For SiGe7 (P-43m), the goal is a maximum zone-centre phonon frequency without LO shift of 424.4 cm⁻¹ within 2.0 cm⁻¹, and Tersoff calculations in LAMMPS are used to find the biaxial strain in the (110) plane that achieves it. Because the runs could be performed only at -2, -1, 0, +1 and +2 %, the search for the wanted value is restricted to these settings.

A first calculation at 0 % gives 411.3 cm⁻¹. The result lies below the target, and with only one run the direction is unknown, so a second run follows at -1 %, giving 423.1 cm⁻¹. That is close enough to the target of 424.4 cm⁻¹, and the search is complete after two runs.